The task was to find the strain along [001] under uniaxial stress at which the volume per atom of As2Se3 (C2/m) reached 22.667 Å³, within 0.020 Å³. This was determined with PBE+D3(BJ) calculations in VASP. Runs were restricted to -2, -1, 0, +1 and +2 %.

Run one was done at 0 % and gave 22.883 Å³. Because stretching a crystal usually gives it more volume, and because the value so far was too high, the search continued with −1 %. This run gave 22.764 Å³. A straight-line estimate through the last two results gave roughly −1.8 %. Rounded to the nearest available setting, −2 %, this yielded 22.653 Å³. This satisfied the target value, 22.667 Å³, within the tolerance. The search was stopped after three runs.